### Lattice parameter c of GaCuSe2 (I-42d) and the pressure required for a given value

The lattice parameter c of GaCuSe2 (I-42d) is to be brought to 11.0996 Å, within 0.0090 Å, by adjusting the pressure. Each run is an r2SCAN calculation in the unnamed plane-wave code. Results can be obtained at 0, 1, 2, 3 and 4 GPa and at no other setting.

The search begins at 2 GPa, which gives 11.0007 Å. It is known that pressure usually shortens the lattice parameters. With the current value too low, the appropriate next setting is therefore 1 GPa, giving 11.0478 Å. The straight line through the two most recent results meets the target at about -0.1 GPa. The nearest possible setting is 0 GPa, and it gives 11.0981 Å. The result meets the target within the tolerance, and the search stops here, after three runs.